## Finding the share of Sb replaced by As that gives Li3Sb (I4/mmm) a chosen lattice parameter b

The aim is to find the share of Sb replaced by As giving Li3Sb (I4/mmm) a lattice parameter b of 4.5161 Å, accurate to 0.0100 Å. Each run is a PBEsol calculation in VASP. The runs are restricted to 0, 33.3, 66.7 and 100 %. No other settings can be used.

The first run, at 66.7 %, gives 4.4118 Å.

The value is too low, but one run alone does not tell us which way to move. A second run at 33.3 % gives 4.5103 Å. That is close enough to the target of 4.5161 Å, and the search stops after two runs.